Matching a target substitution energy within hafnium-doped crystals

Candidates from 9 hafnium-doped crystals are calculated one by one with SevenNet-l3i5 in SevenNet until one has a substitution energy of -3.2 eV within 0.1 eV. Earlier calculations give the following values of distance to the site's neighbours for the candidates.

```
candidate,crystal structure,defect,mean distance to neighbours (Å)
Ti3NbSi8,Cm,"Hf-doped, cell of 24 atoms",2.74
Ti3Au,Pm-3n,"Hf-doped, cell of 32 atoms",3.02
ZrO2,P2_1/c,"Hf-doped, cell of 24 atoms",2.16
V,bcc,"Hf-doped, cell of 32 atoms",2.72
Ba2Zr7O16,R-3,"Hf-doped, cell of 25 atoms",2.11
CrMoC2,P6_3/mmc,"Hf-doped, cell of 32 atoms",2.25
LiTiO2,I4_1/amd,"Hf-doped, cell of 32 atoms",2.09
Cu,fcc,"Hf-doped, cell of 27 atoms",2.63
InN,rock salt,"Hf-doped, cell of 32 atoms",2.24
```

Since earlier results for hafnium-doped crystals show that a larger distance to the site's neighbours mostly goes with a higher substitution energy, the choice follows this trend.

1. First, Hf-doped Ti3Au is calculated, giving 0.3 eV.
2. The value exceeds the target, so Hf-doped InN, with a smaller distance to the site's neighbours of 2.24 Å, comes next and gives -4.1 eV.
3. Being too low, the result calls for a larger distance to the site's neighbours. Hf-doped CrMoC2, with 2.25 Å, gives -0.5 eV.

After three runs, the search (target: -3.2 eV) ended without a match. The results and the guiding rule point to a distance to the site's neighbours between 2.24 Å and 2.25 Å, yet no remaining candidate lies in that interval. The closest result was -4.1 eV, for Hf-doped InN.